In this exercise, the electron affinity of 9 films with (11-20) faces is calculated candidate by candidate with HSE06@PBE in GPAW 26.7.0, until one is found at 3.97 eV within 0.10 eV. All structures entered the calculations in the form obtained from an earlier relaxation with PBE. The table below lists the band gap of the candidates, as obtained in earlier calculations.

| candidate | crystal structure | film | band gap (eV) |
|---|---|---|---|
| Cs2IF(11-20) | R-3m | 4.8 Å | 4.5 |
| MgZn3O4(11-20) | P3m1 | 8.2 Å | 3.4 |
| MgSiN2(11-20) | R3m | 4.6 Å | 2.5 |
| BN(11-20) | wurtzite | 7.7 Å | 5.5 |
| Ca2ClF3(11-20) | R3m | 7.8 Å | 6.5 |
| LiGaS2(11-20) | R3m | 7.2 Å | 4.0 |
| CaCN2(11-20) | R-3m | 9.3 Å | 3.8 |
| AlGaO3(11-20) | R-3 | 9.9 Å | 3.9 |
| KNaY2F8(11-20) | – | 8 Å, Na at the surface | 8.5 |

For films with (11-20) faces, earlier results indicate that the electron affinity is mostly smaller where the band gap is larger. The choice of candidate is guided accordingly.

The search starts at LiGaS2(11-20), whose calculated electron affinity is 3.09 eV. Since the value is too low, the next candidate should have a smaller band gap. We choose MgZn3O4(11-20) (3.4 eV), which gives 3.99 eV. For MgZn3O4(11-20) we obtain 3.99 eV, which satisfies the condition. This concludes the search after two runs.